We ask what biaxial strain in the (0001) plane brings the band gap of GaAlP2 (R3m) to 1.199 eV, allowing a deviation of 0.030 eV. The answer is sought through calculations with HSE06@PBE in GPAW. All structures had first been relaxed with PBE, and the present calculations were carried out on these relaxed structures. The search is confined to the settings -4.5, -3, -1.5 and 0 %, since these are the only ones at which a run can be made.

The first run, at -3 %, gives 1.019 eV.

Being too low, this calls for a change of setting, but its direction cannot be told from one run. A second run at 0 % gives 1.387 eV.

A straight line through the last two runs reaches the target at about -1.5 %. The nearest available setting is -1.5 %, which gives 1.218 eV.

The value is within the tolerance, so the search stops at this point.